This memo records a search for the biaxial strain in the (001) plane at which La3Ti2N3O4 (I-4m2) reaches an effective hole mass of 0.652 mₑ, give or take 0.009 mₑ. All runs use PBEsol in Quantum ESPRESSO. Only the following settings can be run: -4.5, -3, -1.5 and 0 %.

The first run, at -1.5 %, gives 0.621 mₑ. That is too low, and one run does not tell me which direction to go, so I tried 0 % next. It gives 0.566 mₑ. A straight line through the last two runs reaches the target at about -2.3 %. The nearest available setting is -3 %, which gives 0.649 mₑ. This is close enough to the target of 0.652 mₑ, and the search ends after three runs.